The question is at which shear strain between [001] and [100] the mean nearest-neighbour distance of MnFe2Ni6Pt3 (Pmm2) reaches 2.526 Å, within 0.003 Å. Calculations with PBEsol in the unnamed plane-wave code answer it. Runs are available only at 0, +1.5, +3 and +4.5 %.

Starting at 0 %, the calculation gives 2.555 Å.

The starting setting was the most extreme one available. Its value exceeded the target. Settings on the far side do not exist, so the search moved the other way. With +3 %, the value is 2.524 Å. This value lies close enough to the target of 2.526 Å. The search is complete.